The aim is to find the biaxial strain in the (001) plane that brings the in-plane stress of KNa2Sb (Heusler) to 0.56 GPa, within 0.06 GPa. We answer this with PET-MAD-S 1.6 in UPET 0.3.1. The available settings are limited to -1.6, -0.8, +0.8 and +1.6 %.

The search begins at +0.8 %, which gives 0.27 GPa.

The current value is too low. Since more stretching needs more tensile stress, the next run uses +1.6 % and gives 0.54 GPa.

This lies within the tolerance of the target, and the search ends here.